Finding the right pressure for a target lattice parameter a of MgF2 (Pa-3)

The question here: at what pressure does the lattice parameter a of MgF2 (Pa-3) reach 4.744 Å, within 0.010 Å? We answer it with PBEsol calculations in SIESTA. Only the settings 0, 5, 10 and 20 GPa can actually be computed here.

Starting at 0 GPa, we obtain 4.978 Å. So far the result is too high. We know that pressure usually shortens the lattice parameters. That points us to 5 GPa, and this run gives 4.906 Å.

Going by a straight line through the two latest runs, the target sits at about 16.2 GPa. We run at 20 GPa and obtain 4.749 Å. This is within the tolerance, and no further runs are needed.